Using UPET with PET-OMat-S, we calculate the transverse speed of sound of 17 crystals that contain tungsten one at a time, until one reaches 3.24 km/s within 0.08 km/s. Below, the candidates are listed with their mean atomic mass, which we know beforehand.

```
candidate  structure  mean atomic mass (u)
NbPdW2Si5         Cm                 78.60
WSi2GeO8        Pmmm                 36.72
TaNb4W8Mo       Amm2                151.37
WP           WC type                107.41
HfWN2            P-6                 97.59
Ta5WC2N4          Cm                 97.39
Ni2W3           Immm                133.78
W7MoN8          Imm2                 93.43
Ir3WO8          Immm                 74.04
W3Mo2Si10       C2/m                 68.28
VW2Si3Ge3       I4mm                 80.09
CrW2MoN4          Cm                 71.46
Ru2WMo        P4/mmm                120.48
TaWCN            P-6                 97.70
Nb5Cr4W       P4/mmm                 85.64
HfNb2WN2        P4mm                 96.03
TaWMoAs3          R3                114.25
```

Earlier results for crystals that contain tungsten show that those with a higher mean atomic mass mostly have a lower transverse speed of sound. We use this to guide the choice of candidates.

1. For TaNb4W8Mo, the first crystal we calculate, the transverse speed of sound is 2.43 km/s.
2. This is too low, so we turn to a crystal with a lower mean atomic mass: Ru2WMo, whose mean atomic mass is 120.48 u. It gives 2.90 km/s.
3. The last two results give a linear estimate. The target should lie at a mean atomic mass of about 98.13 u. Among those left, TaWCN is closest at 97.70 u. It yields 3.23 km/s.

That matches the target of 3.24 km/s, so this is the crystal we wanted, and the search is complete after three runs.